Sr2CaO3 (P-3m1): birefringence against biaxial strain in the (0001) plane

For Sr2CaO3 (P-3m1), the birefringence depends on the biaxial strain in the (0001) plane. This search finds the biaxial strain in the (0001) plane that gives a birefringence of 0.005, within 0.002. The calculations are done with PBE in VASP 6.6.1. The available settings are limited to -2.4, -1.2, 0, +1.2 and +2.4 %.

The search starts at -2.4 %. The result is 0.021. The first run used the setting at one end of the range, and its value is too high. Only settings on one side of it remain. The next run uses 0 %. It gives 0.001. Since the target lies between the values at -2.4 % and 0 %, the search narrows to that range. The next setting is -1.2 %. It gives 0.011. For -1.2 % and 0 %, the two results lie on opposite sides of 0.005. These settings are neighbours, so no setting in between can be tried. Neither result is within the tolerance. The closer one is 0.001, from 0 %. Linear interpolation gives an estimate of about -0.5 %.